## Finding the biaxial strain in the (001) plane that gives Ga2CdSe4 (I-4) the wanted mean nearest-neighbour distance

Let's find, for Ga2CdSe4 (I-4), the biaxial strain in the (001) plane at which the mean nearest-neighbour distance is 2.463 Å, allowing 0.001 Å either way. The calculations are done with PET-OMat-S+D3(BJ) in UPET 0.3.1. The runs available to us cover -3, -2, -1 and 0 %, and nothing in between.

We start at 0 % and get 2.466 Å. With the value too high, and given that stretching a crystal usually moves its atoms apart, the next setting to try is -1 %. It gives 2.463 Å. That is within the tolerance, so we stop.